Search among crystals of three elements by effective hole mass

Sought is the one among 13 crystals of three elements whose effective hole mass equals 1.61 mₑ within 0.07 mₑ. Each candidate is calculated in turn with r2SCAN using VASP. With PBE, the crystal structures had been relaxed prior to the calculations reported here.

From earlier calculations, the minimum direct gap of every candidate is already known, as listed below.

```
candidate         minimum direct gap (eV)
InAlN2 (P-4m2)                      1.435
ScInO3 (R3c)                        3.256
CuAgCl2 (P3m1)                      0.585
Al8AsP7 (R3m)                       2.610
Mg5TeSe4 (I-4m2)                    2.604
Sc5AlN6 (P31m)                      1.113
HfMoO5 (Pm)                         1.176
GeSnO3 (Amm2)                       2.733
Zn3CdS4 (Amm2)                      2.089
GaInP2 (P3m1)                       0.963
AlTlH4 (C2/c)                       1.865
InB3N4 (P-6m2)                      0.374
ScAlO3 (R3m)                        4.909
```

Earlier results for crystals of three elements show that those with a larger minimum direct gap mostly also have a larger effective hole mass. This guides the choice of candidates. First comes CuAgCl2, whose effective hole mass comes out as 1.21 mₑ. With the value below the target, InAlN2 is tried next for its larger minimum direct gap of 1.435 eV. The result is 0.39 mₑ. Contrary to the rule of thumb, the result for InAlN2 is further from the target. The minimum direct gap alone does not settle the matter, and the search proceeds. For ScInO3, chosen for its larger minimum direct gap of 3.256 eV after a result that was too low, the calculation gives 1.96 mₑ. The last two results, joined by a straight line, point to a minimum direct gap of about 2.850 eV. Taking GeSnO3 (2.733 eV), the closest remaining, gives 1.64 mₑ. Since the result falls within the tolerance of the target, this crystal is the answer and the search ends.